We have 14 crystals of three elements. We want one whose phonon-limited resistivity at 300 K is 17.9 μΩ cm, give or take 2.0 μΩ cm. Candidates are calculated one by one with PBEsol in the unnamed code.

Earlier calculations give the Drude plasma energy of each candidate. They are listed below.

```
candidate         Drude plasma energy (eV)
ZrNi4Cu (F-43m)                        3.7
TiCu4Ag (F-43m)                        3.6
ScTiN2 (R-3m)                          5.8
YRh2Si2 (I4/mmm)                       4.3
TiNbB (P3m1)                           3.5
PdIrO2 (R-3m)                          3.0
HfNbN (P3m1)                           2.6
NiPdSn2 (P-3m1)                        6.9
TaAl3Rh2 (P4mm)                        2.8
TaVC2 (R3m)                            4.2
Sc2GeSe (R-3m)                         2.9
Ta2VMo3 (P4/mmm)                       7.7
Mo2Si3Ge (P4mm)                        2.3
In2AuPd2 (P3m1)                        6.4
```

We use a rule from earlier results for crystals of three elements. A higher Drude plasma energy usually comes with a lower phonon-limited resistivity at 300 K. This guides the choice.

The first candidate is TaAl3Rh2. Its phonon-limited resistivity at 300 K comes out at 56.2 μΩ cm.

That is too high. So we pick a crystal with a higher Drude plasma energy: NiPdSn2, whose Drude plasma energy is 6.9 eV. It gives 8.2 μΩ cm.

The last two results, joined by a straight line, point to a Drude plasma energy of roughly 6.1 eV. Next: ScTiN2 (5.8 eV), result 13.1 μΩ cm.

Drawing a straight line through the last two results suggests a Drude plasma energy of about 4.7 eV. Next is YRh2Si2, which comes nearest with 4.3 eV. It returns 17.3 μΩ cm.

This crystal meets the target of 17.9 μΩ cm. The search is complete.